For Si (Ia-3), the pressure is varied until the lattice parameter a reaches 6.55 Å within 0.01 Å. Each run is a PBEsol calculation in SIESTA. The data set covers 0, 1.5, 3 and 4.5 GPa and no intermediate settings.

The first run, at 0 GPa, gives 6.63 Å. It is known that pressure usually shortens the lattice parameters. With the current value too high, the next setting is 1.5 GPa, and it gives 6.59 Å. A straight line through the last two runs reaches the target at about 3.0 GPa. The nearest available setting is 3 GPa, which gives 6.55 Å. With the target of 6.55 Å met within the tolerance, the search ends.